The question is at which share of Ru replaced by Os the longitudinal speed of sound of RuP2 (Pnnm) reaches 6.94 km/s, within 0.07 km/s. Calculations with PET-OMat-S in UPET 0.3.1 answer it. Runs are possible only at the following settings: 0, 25, 50, 75 and 100 %.

The search starts at 0 %. The result is 7.76 km/s. Run 1 used the outermost setting. The value was above the target. Settings past this end do not exist. The search therefore continues inward with 25 %. This run gives 7.32 km/s. Drawing a straight line through the last two runs puts the target at about 47 %. The run is made at 50 %, as close as possible. It gives 6.92 km/s. The tolerance is met. The search concludes with three runs in total.